**The biaxial strain in the (010) plane that gives Ca3SbP (Pmm2) a chosen volume per atom**

Task: find the biaxial strain in the (010) plane at which the volume per atom of Ca3SbP (Pmm2) reaches 34.63 Å³, within 0.06 Å³. Calculations with PBE in GPAW answer this. The available settings are -2.25, -1.5, -0.75 and 0 %, and nothing in between can be run.

Run one: 0 %, giving 35.00 Å³. So far the result is too high, and stretching a crystal usually gives it more volume. That points to -1.5 %, which gives 34.25 Å³. By a linear estimate, the target lies near -0.74 %. The next run uses the nearest setting, -0.75 %, and returns 34.63 Å³. This lies within the tolerance. Done in three runs.